## Selecting a crystal by change in volume per atom from selenium-doped crystals

Of 11 selenium-doped crystals, one is sought whose change in volume per atom comes to -1.209 %, within 0.300 %. Each candidate is calculated in turn with r2SCAN+rVV10 in the unnamed code.

The table gives the distance to the site's neighbours of the candidates, known from earlier calculations.

```
candidate,crystal structure,defect,mean distance to neighbours (Å)
HgTe,zinc blende,"Se-doped, cell of 32 atoms",2.955
SiSnTe,P4/nmm,"Se-doped, cell of 24 atoms",2.850
TaS2,R3m,"Se-doped, cell of 24 atoms",2.615
BiFeO3,R3c,"Se-doped, cell of 40 atoms",2.098
PbI2,P3m1,"Se-doped, cell of 36 atoms",2.910
LiCl,Immm,"Se-doped, +1.5% biaxial strain in the (110) plane, cell of 54 atoms",2.645
HgO,P3_221,"Se-doped, cell of 24 atoms",1.779
Y2C3N6,C2/m,"Se-doped, cell of 33 atoms",1.790
WMo3Te8,P-6m2,"Se-doped, cell of 36 atoms",2.543
ZnCN2,I-42d,"Se-doped, cell of 32 atoms",1.918
LiNbO2,P6_3/mmc,"Se-doped, cell of 32 atoms",2.377
```

Earlier results for selenium-doped crystals show that those with a larger distance to the site's neighbours mostly have a smaller change in volume per atom. This guides the choice among the candidates.

1. The calculation for Se-doped LiNbO2 comes first and yields 5.946 %.
2. The value is too high. With a larger distance to the site's neighbours of 2.955 Å, Se-doped HgTe is next and gives -1.050 %.

The result lies within the tolerance, so this crystal is the one sought. The search took two runs.